Calculations with r2SCAN0 in the unnamed plane-wave code are used to find the share of S replaced by Te at which the density of MgCdS2 (Cm) comes to 4.35 g/cm³, within 0.06 g/cm³. Runs are possible at 0, 25, 50, 75 and 100 %, and not at any setting in between.

The first run, at 25 %, gives 3.96 g/cm³.

The value is below the target, and a single run does not show which way to go. A second run at 75 % gives 4.60 g/cm³.

A straight line through the last two runs reaches the target at about 55 %. The nearest available setting is 50 %, which gives 4.34 g/cm³.

The result lies within the tolerance, and the search stops here.